## The biaxial strain in the (0001) plane at which MoSeS (R3m) attains a chosen strain normal to the plane

Using VASP with rev-vdW-DF2, we looked for the biaxial strain in the (0001) plane at which MoSeS (R3m) attains a strain normal to the plane of 0.45 %, accepting results within 0.10 %. Runs are available at -1.5, -0.75, +0.75 and +1.5 % and at no other settings.

At −1.5 %, the starting point, the result is 0.98 %. The value so far is too high. Since a crystal that is stretched in a plane usually gets thinner across it, the next run moved to +0.75 %, which gave −0.48 %. A straight line through the last two runs reaches the target at about −0.68 %. The nearest available setting is −0.75 %, which gives 0.49 %. This is within the tolerance of the target value, so the search ends here after three runs.